In this example we had 11 crystals that contain mercury and wanted to find one with a bulk modulus of 44.0 GPa, within 2.0 GPa. We calculated the bulk modulus with PET-OMat-S+D3(BJ) in UPET, one candidate at a time.

The following table shows the volume per atom for each candidate, taken from earlier calculations.

| candidate | volume per atom (Å³) |
|---|---|
| Hg6TeS5 (C2) | 27.3 |
| Hg3Te2Se (P3m1) | 33.3 |
| Mg5ZnHg2Se4S4 (P1) | 24.4 |
| HgTe (wurtzite) | 35.2 |
| ZnHg4Se3S2 (Imm2) | 26.5 |
| HgSe (Pnma) | 26.4 |
| Zn2HgTe3 (P3m1) | 30.4 |
| HgPbTe2 (R3m) | 37.2 |
| MgZn2Cd3Hg2Te8 (C2) | 32.8 |
| CdCu4HgSi2Se8 (Pm) | 22.2 |
| Lu2HgS4 (spinel) | 23.9 |

Our choice was guided by earlier results for crystals that contain mercury. In those, a larger volume per atom had mostly come with a lower bulk modulus. The search started with Mg5ZnHg2Se4S4. The calculation gave 54.4 GPa. The result was above the target. We therefore picked Hg6TeS5, with a larger volume per atom of 27.3 Å³, and got 51.1 GPa. From a linear estimate through the last two points, the target lay near a volume per atom of 33.5 Å³. The nearest candidate left was Hg3Te2Se, with 33.3 Å³. Its result was 40.7 GPa. A straight line through the last two results gave about 31.4 Å³ for the volume per atom we needed. The closest candidate still available was Zn2HgTe3, at 30.4 Å³, and it gave 44.3 GPa. That was close enough, and we had found the crystal we were after.